## What number of layers brings SnSeS (P3m1) to the wanted minimum direct gap

At which number of layers does the minimum direct gap of SnSeS (P3m1) reach 1.963 eV, within 0.050 eV? Calculations with PBE0@PBE in GPAW answer this. The structures used here come from an earlier relaxation with r2SCAN+D3(BJ). We are restricted to runs at 1, 2, 3 and 5 layers.

At 1 layer, the first calculation gives 2.896 eV. Next comes 3 layers, which gives 2.431 eV. It is chosen because the first run, made at the extreme setting, gave a value that was too high, so only settings on the opposite side are left to try. The direction was right, the step too short. A run at 5 layers, further in the same direction, gives 1.991 eV. The search is therefore complete after three runs, with the result within the tolerance.